Finding a target minimum direct gap among crystals of three elements

Question: which of 10 crystals of three elements has a minimum direct gap of 2.9 eV, within 0.1 eV? Method: PBE in CP2K, one candidate per run. PBEsol was used for the preceding structure relaxation. The mean atomic mass of each candidate is already known and listed below.

<table>
<tr><th>candidate</th><th>mean atomic mass (u)</th></tr>
<tr><td>Y3AlN4 (R-3m)</td><td>43.72</td></tr>
<tr><td>Al2GaN3 (P3m1)</td><td>27.62</td></tr>
<tr><td>HfNiSi (half-Heusler)</td><td>88.42</td></tr>
<tr><td>ScGaN2 (R3m)</td><td>35.67</td></tr>
<tr><td>GaInN2 (Pmc2_1)</td><td>53.14</td></tr>
<tr><td>HfSi4C5 (R3m)</td><td>35.09</td></tr>
<tr><td>CdPbTe2 (Cm)</td><td>143.70</td></tr>
<tr><td>LiBF4 (Cmcm)</td><td>15.62</td></tr>
<tr><td>AlBP2 (P3m1)</td><td>24.93</td></tr>
<tr><td>Si2PbN4 (P2_1/m)</td><td>45.63</td></tr>
</table>

Earlier results for crystals of three elements show that a higher mean atomic mass mostly goes with a smaller minimum direct gap. This guides the choice of candidates.

First candidate: HfSi4C5, with a minimum direct gap of 1.3 eV. Too low. LiBF4 is chosen next for its lower mean atomic mass of 15.62 u. The result is 8.7 eV. A straight line through the last two results puts the target at a mean atomic mass of about 30.88 u. Of the candidates left, Al2GaN3 comes nearest, with 27.62 u. It gives 2.9 eV. This crystal is the match. The search took three runs.